## Screening crystals that contain lead for a target shear modulus

The goal is a shear modulus of 40.6 GPa, within 4.0 GPa, among 15 crystals that contain lead. The candidates are calculated one by one with GFN1-xTB in tblite. The table below collects the mean nearest-neighbour distance for every candidate, taken from earlier calculations.

```
candidate	structure	mean nearest-neighbour distance (Å)
Si4PbC5	I-4m2	1.96
Ge7Pb	P3m1	2.53
Si5PbC6	P31m	1.95
Ge4Sn3Pb	Amm2	2.66
Si2PbN4	Pm	1.84
Ge5PbC6	P3m1	2.01
Si3Ge3PbC	Pmm2	2.22
Si4GePbN8	I-4	1.79
Si4PbC5	R3m	1.94
CdPb4Se5	I4/mmm	2.92
Si9Ge2PbC12	P3m1	1.95
Si3PbC4	P3m1	1.95
Si4Ge6SnPb	Cm	2.48
Si5Ge4PbC2	Cm	2.17
Si2Ge3Sn6Pb	C2	2.64
```

Among crystals that contain lead, a larger mean nearest-neighbour distance has mostly gone together with a lower shear modulus in earlier results. We use this to choose the next candidate.

A first calculation for Ge7Pb gives a shear modulus of 23.2 GPa.

Because the result is too low, we choose Si4Ge6SnPb next, whose mean nearest-neighbour distance of 2.48 Å is smaller. Its value is 32.2 GPa.

Below target. The next choice is Si3Ge3PbC, with a smaller mean nearest-neighbour distance of 2.22 Å. Its result is 38.0 GPa.

With this result the search is complete, as this crystal is the one we set out to find.